Looking among crystals that contain sulfur for a given maximum zone-centre phonon frequency without LO shift

The target is a maximum zone-centre phonon frequency without LO shift of 409.6 cm⁻¹, within 5.0 cm⁻¹, and the candidates are 8 crystals that contain sulfur. Calculations with PET-MAD-S 1.6 in UPET are run for one of them at a time. For each candidate the volume per atom is known from earlier calculations, and the values are as follows.

| candidate | structure | volume per atom (Å³) |
|---|---|---|
| V2SeS | C2/m | 14.518 |
| Sb2TeS2 | I4/mmm | 25.621 |
| K2ZrWS6 | P4/mmm | 23.303 |
| MgInS2I | P2/m | 26.882 |
| Zn2Hg2SeS3 | P3m1 | 23.551 |
| MgZn3Se2S2 | P3m1 | 21.934 |
| Sc2SnTe2S2 | I-4m2 | 26.376 |
| Pb6TeSe2S3 | C2/m | 29.269 |

For crystals that contain sulfur, earlier results suggest that where the volume per atom is larger, the maximum zone-centre phonon frequency without LO shift is mostly lower. That points us toward the next candidate.

We start with Sc2SnTe2S2, which gives 284.0 cm⁻¹. The value falls short, so we go to V2SeS, whose volume per atom of 14.518 Å³ is smaller. We obtain 406.8 cm⁻¹. That matches the target of 409.6 cm⁻¹, so this crystal is the one sought.